The elastic constant C12 across crystals of space group Pn-3m and the search for a desired value

To identify, among 9 crystals of space group Pn-3m, a crystal with an elastic constant C12 of 40 GPa to within 3 GPa, r2SCAN calculations in VASP 6.6.1 are carried out for one candidate after another.

The table below lists the volume per atom of each candidate, taken from calculations carried out previously.

| candidate | volume per atom (Å³) |
|---|---|
| Cu2Se | 23.16 |
| Au2O | 17.66 |
| Cu2S | 19.73 |
| Ag2Se | 29.98 |
| Au2S | 24.48 |
| Cu2O | 12.86 |
| Ag2O | 17.91 |
| In2O | 21.25 |
| Ag2S | 26.02 |

In earlier results for crystals of space group Pn-3m, the volumes per atom and elastic constants C12 have mostly moved in opposite directions, a larger volume per atom usually meaning a lower elastic constant C12. The selection follows this pattern.

First in line is Cu2Se, with a calculated elastic constant C12 of 58 GPa. The value lies above the target, and Ag2S, whose volume per atom of 26.02 Å³ is larger, is tried next. The result is 51 GPa. This is too high, so a crystal with a larger volume per atom is taken next: Ag2Se, whose volume per atom is 29.98 Å³. It gives 42 GPa. This is the crystal that was sought, and the search ends after three runs.